Screening point defects in crystals that contain yttrium by defect formation energy

We search among 11 point defects in crystals that contain yttrium for one with a defect formation energy of 8.9 eV within 0.4 eV, computing one candidate at a time with PET-OMat-S+D3(BJ) in UPET.

The following table gives the outward shift of the neighbours of the candidates, as obtained in earlier calculations.

\begin{tabular}{lrrr}
\hline
candidate & crystal structure & defect & mean outward shift of neighbours (Å) \\
\hline
YSc2InN4 & R3m & In-on-Y antisite, cell of 32 atoms & 0.0 \\
LaYO3 & P3m1 & Y-on-La antisite, +2\% biaxial strain in the (0001) plane, cell of 30 atoms & -0.1 \\
YSc2In2N5 & R-3m & Sc vacancy, cell of 29 atoms & 0.2 \\
YSc3InN5 & Cm & Sc vacancy (site 2 of 3), cell of 29 atoms & 0.2 \\
Y3Au3Sb4 & I-43d & Sb vacancy, cell of 39 atoms & -0.1 \\
YPtBi & half-Heusler & Y vacancy, cell of 23 atoms & 0.1 \\
LaY3N4 & Cmmm & La vacancy, cell of 31 atoms & 0.2 \\
YSc2N3 & C2/m & N vacancy (site 3 of 4), cell of 23 atoms & 0.1 \\
Y2Sc2AlN5 & R-3m & Sc-on-Y antisite, cell of 30 atoms & -0.1 \\
Y2Sc3N5 & I4/mmm & Sc vacancy (site 2 of 2), cell of 49 atoms & 0.2 \\
YScAlN3 & P3m1 & N vacancy (next to 3 Al and 3 Y), cell of 23 atoms & 0.1 \\
\hline
\end{tabular}

Earlier results for point defects in crystals that contain yttrium show that those with a larger outward shift of the neighbours mostly have a higher defect formation energy. This guides the choice of the next candidate. We begin with the Y-on-La antisite in LaYO3 and find −0.2 eV. This is too low, so we take a crystal with a larger outward shift of the neighbours next: the Sc vacancy in YSc2In2N5, whose outward shift of the neighbours is 0.2 Å. It gives 9.3 eV. The result lies within the tolerance. We take this crystal as the answer and end the search.